We look for the pressure at which TiTa2Co9 (P4/mmm) has a change in volume per atom of −1.6 %. A deviation of up to 0.2 % is accepted. Each run is an LAK calculation with VASP 6.6.1. The list of possible settings is fixed: 2.5, 5, 7.5 and 10 GPa. Runs at other settings are not possible.

At 2.5 GPa, the first calculation gives −1.0 %.

The opening run used one end of the settings. Its value is above what we want. Only the settings on one side can help now. With 5 GPa, the result is −2.0 %. The target of −1.6 % lies between the results for 2.5 GPa and 5 GPa. These two settings are neighbours. Neither result falls within the tolerance. The nearest is 5 GPa, at −2.0 %. A linear estimate puts the matching setting at about 4.0 GPa.